Calculations with PBE in the unnamed code are used to find the share of Si replaced by Ge at which the lattice parameter c of SiO2 (P6_322) matches 9.1374 Å, with a tolerance of 0.0300 Å. Runs were possible at 0, 25, 50, 75 and 100 % only, and the discussion below is confined to these settings.

A first run is made at 0 %, yielding 8.6285 Å.

The value obtained at the extreme setting used first is too low. This leaves only the settings on one side to be examined, beginning with 50 %, for which the calculation gives 8.9488 Å.

A straight line through the last two results reaches the target at about 79 %. The nearest available setting is 75 %, which gives 9.1208 Å.

This is sufficiently close to the target value of 9.1374 Å, and the search ends here.